The density of ZnO (wurtzite) as a function of biaxial strain in the (0001) plane

At which biaxial strain in the (0001) plane does the density of ZnO (wurtzite) come to 5.364 g/cm³, within 0.006 g/cm³? We answer this with PBE calculations in VASP 6.6.1. Runs are available at -0.75, 0, +0.75 and +1.5 % and at no other setting.

We start at +0.75 % and obtain 5.402 g/cm³.

The value so far is too high. Since stretching a crystal usually lowers its density, the search moves to +1.5 %, which gives 5.361 g/cm³.

The value is close enough to the target, so the search concludes after two runs.